# Which of the crystals that contain ruthenium comes closest to the wanted mean nearest-neighbour distance

Which of 8 crystals that contain ruthenium has a mean nearest-neighbour distance of 2.44 Å, within 0.01 Å? To find out, we calculate the mean nearest-neighbour distance for one candidate after another with PET-OMAD-S in UPET.

We already have the mean atomic mass for all candidates, and it is listed here.

| candidate | structure | mean atomic mass (u) |
|---|---|---|
| Ru2Mo2CN3 | P3m1 | 56 |
| RuSi | CsCl type | 65 |
| Ru2SbP | Pmn2_1 | 89 |
| Ir3RuSi8 | Cmmm | 75 |
| Cu2AgRu | P3m1 | 84 |
| IrRuGe2 | Pmc2_1 | 110 |
| Ta3Ru | Fm-3m | 161 |
| RbRuMoAs2 | I-4m2 | 86 |

The choice is guided by a pattern seen in earlier results for crystals that contain ruthenium: a higher mean atomic mass mostly comes with a larger mean nearest-neighbour distance.

The search begins with RbRuMoAs2, at 2.70 Å. The target lies below this value. The next crystal should have a lower mean atomic mass, and Ru2Mo2CN3, at 56 u, is chosen. Its result is 2.03 Å. Fitting a straight line through the two most recent results gives a mean atomic mass of about 74 u, and the nearest remaining candidate, Ir3RuSi8 at 75 u, yields 2.44 Å. This crystal meets the tolerance, and the search closes after three runs.